This entry seeks the pressure at which Au3Pd3Sn2 (Pmm2) has a density of 14.38 g/cm³. A deviation of 0.05 g/cm³ is accepted. The runs use PBEsol in VASP. The permitted settings are 0, 4, 8 and 12 GPa. Runs at other settings are not possible.

Starting at 0 GPa gives a value of 14.06 g/cm³. It is known that pressure raises the density. The value reached so far is too low. The next run therefore uses 8 GPa. Its result is 14.72 g/cm³. Drawing a straight line through the last two results gives about 3.9 GPa. The closest setting available is 4 GPa. It yields 14.40 g/cm³. The result matches the target of 14.38 g/cm³ within the tolerance. The search stops after three runs.